# Dependence of the static permittivity of K2CdSe2O6 (R-3m) on biaxial strain in the (0001) plane

The question is at which biaxial strain in the (0001) plane the static permittivity of K2CdSe2O6 (R-3m) comes to 12.18 to within 0.10. It is answered by calculations with PBE in VASP 6.6.1. The protocol allows calculations at -1, -0.5, 0, +0.5 and +1 % and at no intermediate or further settings.

Run 1, at 0 %, gives 10.99.

Below target, direction unknown. Second run at −0.5 %: 10.44.

A straight line through the last two runs reaches the target at about +1.08 %. The nearest available setting is +1 %, which gives 12.17.

This is within the tolerance, and the search ends.